At which share of Te replaced by S does the band gap of ScSbTeSe2 (single layer) hit 0.78 eV, within 0.03 eV? We find out by running PBEsol calculations in VASP. We can run the calculations at 0, 25, 50, 75 and 100 % and at no other settings.

Our first run is at 50 %. It comes out at 0.88 eV. Since the result is too high and a single run gives no direction, we add a run at 75 %, which gives 1.12 eV. That moved away from the target, so we switch to the other side and try 0 %. Result: 0.59 eV. The straight line through the two most recent runs hits the target around 27 %. At 25 %, the nearest available setting, we get 0.79 eV. Close enough to the target of 0.78 eV, so we are done after four runs.

For reference, here are all the runs described above, in the order they were made:

| share replaced (%) | band gap (eV) |
|---|---|
| 50 | 0.88 |
| 75 | 1.12 |
| 0 | 0.59 |
| 25 | 0.79 |